# Matching a wanted band gap across crystals of three elements

Goal: a band gap of 1.1 eV, within 0.1 eV, among 11 crystals of three elements. Candidates are calculated singly with B3LYP in VASP. Before these calculations, all structures were relaxed with a different method, PBE+D3(BJ). The table below lists the mean atomic mass of every candidate, known beforehand.

| candidate | structure | mean atomic mass (u) |
|---|---|---|
| Mo2Se3S | P3m1 | 77 |
| MgSnO3 | P4mm | 38 |
| ZrHfS4 | P-3m1 | 66 |
| Mo2Se3S | P-3m1 | 77 |
| Ga4Se3S | P3m1 | 68 |
| W2TeS3 | Imm2 | 99 |
| In4Se3S | P3m1 | 91 |
| Hf2SeS3 | P3m1 | 89 |
| Sb4Se3S3 | P2/m | 82 |
| ZrSeS | P-3m1 | 67 |
| SbAsO3 | P2_1/c | 49 |

Earlier results hold a useful trend for crystals of three elements. Their band gaps mostly fall as their mean atomic masses rise, so a higher mean atomic mass points to a smaller band gap, and this guides the choice.

First comes In4Se3S, whose band gap is 1.5 eV.

This is too high, so the next candidate has a higher mean atomic mass: W2TeS3, at 99 u. It gives 1.2 eV.

The match is within the tolerance, so the search over crystals is complete.